Finding a crystal with a chosen minimum direct gap among crystals of three elements

The task is to find, among 10 crystals of three elements, one whose minimum direct gap is 5.601 eV to within 0.100 eV. Each candidate is calculated in turn with rMS-RPBEl in VASP. Earlier calculations provide the mean nearest-neighbour distance for all candidates, listed here.

```
candidate	structure	mean nearest-neighbour distance (Å)
SnPbO3	R3m	2.1349
TiPtGe	half-Heusler	2.5780
Zn5CdTe6	P31m	2.6702
MgZnS2	P3m1	2.3895
MgGeO3	Cmcm	1.9475
MgP2O6	C2/m	1.5871
Ga2BP3	Imm2	2.1203
InAgO2	R-3m	2.1212
SnPbO3	I4/mcm	2.1941
Ba2SiO4	I4/mmm	2.0827
```

For crystals of three elements, earlier results give a useful rule: the mean nearest-neighbour distance and the minimum direct gap mostly move in opposite directions, so a larger mean nearest-neighbour distance points to a smaller minimum direct gap. We let this guide the search. We begin with Ga2BP3, which gives 1.473 eV. We fell short, so next comes MgP2O6, whose mean nearest-neighbour distance of 1.5871 Å is smaller. Its result is 5.598 eV. This result agrees with 5.601 eV within the tolerance, and the search ends with this crystal after two runs.